The question is at which biaxial strain in the (001) plane the maximum zone-centre phonon frequency without LO shift of SiO2 (C2/c) reaches 1258 cm⁻¹, within 6 cm⁻¹. I answered it with MACE-MPA-0 calculations in MACE 0.3.16. The only settings I can do runs at are -4.5, -3, -1.5 and 0 %.

I started at 0 % and got 1176 cm⁻¹. A run at one limit of the range gave a value that is too low. The search can only move inward from there. Next comes -3 %, with a result of 1254 cm⁻¹. This is close enough to 1258 cm⁻¹, so no further runs were needed.